# Matching a given minimum optical phonon frequency among crystals with the half-Heusler structure

Which of 9 crystals with the half-Heusler structure has a minimum optical phonon frequency of 164.8 cm⁻¹, within 3.0 cm⁻¹? To answer this, the minimum optical phonon frequency is computed for each candidate in turn, with PET-OMAD-S in UPET.

Values of bulk modulus from earlier calculations are available for all candidates and are given below.

| candidate | bulk modulus (GPa) |
|---|---|
| ZrPtGe | 148.89 |
| LiCuS | 75.70 |
| NbRhPb | 143.40 |
| HfNiSi | 157.26 |
| MgZnSn | 54.61 |
| ZrPtSi | 154.38 |
| AlCuRu | 161.30 |
| TiNiGe | 148.93 |
| TiPtGe | 155.34 |

Among crystals with the half-Heusler structure, earlier calculations indicate that those with a higher bulk modulus generally also have a higher minimum optical phonon frequency, and the selection was made on this basis.

The first candidate is TiNiGe, with a calculated minimum optical phonon frequency of 241.3 cm⁻¹.

The result lies above the target, so MgZnSn, whose bulk modulus is lower at 54.61 GPa, is calculated next. It yields 156.6 cm⁻¹.

By a straight line through the last two points, the target corresponds to a bulk modulus of about 63.74 GPa. LiCuS, with 75.70 GPa, is the closest of the remaining crystals and gives 163.8 cm⁻¹.

Its value lies within the tolerance, and it is thus the crystal sought.